Finding the thickness of a film with (110) faces at which SiS2 (I-42d) attains a chosen minimum direct gap

This section concerns the thickness of a film with (110) faces needed for the minimum direct gap of SiS2 (I-42d) to reach 4.270 eV, within a tolerance of 0.006 eV. I ran PBE0@PBE calculations in GPAW at successive settings. All calculations start from structures that I relaxed previously with LDA. Calculations can be carried out only at the following settings: 5.7, 9.5, 13.3 and 17.1 Å.

My first run used 13.3 Å and gave a value of 4.253 eV. With the result below the target and no direction yet known, I tried 9.5 Å next, which gave 4.178 eV. The change was in the wrong direction. Switching to 17.1 Å, on the other side, gave 4.269 eV. With this value inside the tolerance, I stopped the search after three runs in total.

The complete sequence of runs described above is listed in the following table.

```json
[
  {"thickness (Å)": 13.3, "minimum direct gap (eV)": 4.253},
  {"thickness (Å)": 9.5, "minimum direct gap (eV)": 4.178},
  {"thickness (Å)": 17.1, "minimum direct gap (eV)": 4.269}
]
```